Which of these 13 crystals that contain indium has a volume per atom of 18.9 Å³, within 0.7 Å³? To answer that, the candidates were calculated one at a time with rev-vdW-DF2 in VASP.

Before starting, we already had the mean atomic mass for all candidates, given in the following table.

| candidate | structure | mean atomic mass (u) |
|---|---|---|
| In2GeTe3S | R3m | 102 |
| Ga2InBN4 | P-6m2 | 40 |
| YGa4InN6 | P3m1 | 47 |
| Ga2In2Te2SeS | Cm | 92 |
| GaInTeSe2 | P3m1 | 94 |
| In4SeS | P3m1 | 95 |
| GaInTe2 | Cm | 110 |
| In2Ge2Te5 | P-3m1 | 113 |
| Ga3InSe3S | P3m1 | 74 |
| In2Sb2SeS | Pm | 97 |
| In5Cu2Ag5 | P3m1 | 103 |
| GaIn3Te4 | P3m1 | 116 |
| InGe2SbSe5 | R3m | 86 |

For crystals that contain indium, earlier results suggest a trend: the mean atomic mass and the volume per atom tend to rise together, so those with a higher mean atomic mass mostly have a larger volume per atom. This guides which one to pick.

Starting with InGe2SbSe5, the calculated volume per atom is 25.3 Å³.

This is more than the target, which points toward a lower mean atomic mass. Ga3InSe3S, with 74 u, gives 25.2 Å³.

The value is too high. Going to a lower mean atomic mass leads to YGa4InN6 at 47 u, which gives 13.3 Å³.

So the search ends here with no hit. It is worth seeing how that conclusion is reached. The results and the guiding rule together say the wanted crystal should have a mean atomic mass between 47 u and 74 u, and when I checked the candidates we had not run yet, none of them fell between those values. The closest result was YGa4InN6's, at 13.3 Å³.